### Selection by minimum direct gap among crystals of space group R3m

The minimum direct gap of 11 crystals of space group R3m is calculated one candidate at a time, with HSE06@PBE in GPAW, until one comes within 0.200 eV of 1.536 eV. The structures used here had been relaxed previously with a separate method, PBEsol.

For each candidate, the mean atomic mass is known in advance. The values are:

```
candidate	mean atomic mass (u)
AlGaO3	28.9
ZnInPS	60.8
ZnCdTeSe	96.1
RbClO3	33.8
ZnSiN2	30.4
B2CS	16.4
ZrSn2N4	55.0
ZrSi2N4	29.1
Mg2SeS	39.9
ZrGe2N4	41.8
LiNbO3	29.6
```

For crystals of space group R3m, a higher mean atomic mass has in earlier results usually been accompanied by a smaller minimum direct gap. The next candidate was selected accordingly. The first calculation, for AlGaO3, yields a minimum direct gap of 4.684 eV. Since the result is too high, ZnInPS is chosen next for its higher mean atomic mass of 60.8 u. Its calculated value is 1.554 eV. As the result lies within the tolerance, the search ended with this crystal.